Among 11 sheets that contain germanium, we look for one with a band gap of 1.040 eV, within 0.070 eV. The band gap is calculated with PBE in Quantum ESPRESSO for one candidate after another.

Earlier calculations give the following values of mean nearest-neighbour distance for the candidates.

```
candidate   mean nearest-neighbour distance (Å)
Sc2GeTe4                                   2.86
Sc2GeTe3Se                                 2.82
Ge2TeSe                                    2.62
GeBi2S4                                    2.72
GePbTeC                                    2.29
GeSnS2                                     2.47
VRhGe2Te6                                  2.62
GeBiSbS4                                   2.56
Ge3SnS4                                    2.44
GePbO2                                     2.00
GeSn3S4                                    2.52
```

For sheets that contain germanium, earlier results suggest that mean nearest-neighbour distance and band gap mostly move in opposite directions. A candidate with a larger mean nearest-neighbour distance is therefore likely to have a smaller band gap, and we choose accordingly. Starting with GeSn3S4, we obtain 1.556 eV. Too high, then, and so the next candidate should have a larger mean nearest-neighbour distance. We take Ge2TeSe (2.62 Å) and find 0.968 eV. The result is below the target. We therefore try GeBiSbS4, with a smaller mean nearest-neighbour distance of 2.56 Å, and obtain 1.014 eV. This crystal meets the requirement, which completes the search.